Which of 16 crystals of four elements has a mean nearest-neighbour distance of 2.673 Å? A deviation of up to 0.050 Å is accepted. The mean nearest-neighbour distance is computed with revPBE in SIESTA, for one crystal after another.

The mean atomic mass of every candidate is already known and is listed below.

```
candidate     structure  mean atomic mass (u)
BaSr2Ti3O9         Cmmm                  40.0
BaTi3Pb2O9         Cmmm                  56.0
HfCdSi2O7            C2                  41.7
Ba2TiSnO6         Fm-3m                  53.7
ScAlIn2O4         P-3m1                  45.7
Sr2HfTiO6        P4/mmm                  49.8
AlGa2AsP2          Imm2                  50.5
CaCdSeS            Pmm2                  65.9
HfTiSi2Ge2         F222                  71.3
GeSnSb4Te8         P2/m                 121.4
Pb3TeSeS           Imm2                 143.4
HfSiSnO6             P2                  46.8
Ni3PdSi3Ge           Pm                  54.9
ScAlCu2O4         P-3m1                  32.9
Cd2Hg3Te3Se2         Cm                 136.7
Al3Ga2As3P2         R3m                  50.7
```

In earlier results for crystals of four elements, the mean atomic mass and the mean nearest-neighbour distance mostly rise together. Candidates with a higher mean atomic mass are therefore expected to have a larger mean nearest-neighbour distance. This guides the choice.

Ni3PdSi3Ge is calculated first. It gives 2.363 Å.

The target is higher than this result. The next choice is HfTiSi2Ge2, whose mean atomic mass is higher, at 71.3 u. It gives 2.671 Å.

Its result matches the target of 2.673 Å within the tolerance. This crystal is the one sought.